**Searching over pressure for a target density in Al2Cu (I4/mcm)**

Here we search for one setting. What pressure brings the density of Al2Cu (I4/mcm) to 4.44 g/cm³? We accept any result within 0.03 g/cm³. The runs use the unnamed code with PBE. The answer must come from the settings we can actually run. Those are -1, 0, 2.1 and 15 GPa, and only those.

Run one, at 0 GPa, gives 4.36 g/cm³. Physics tells us that pressure raises the density. The value is too low, so we step to 15 GPa. The result is 4.90 g/cm³. Fit a straight line to the last two points. The target falls at roughly 2.2 GPa. So we run at 2.1 GPa, the nearest setting. We get 4.45 g/cm³. That is within the tolerance, so the search ends.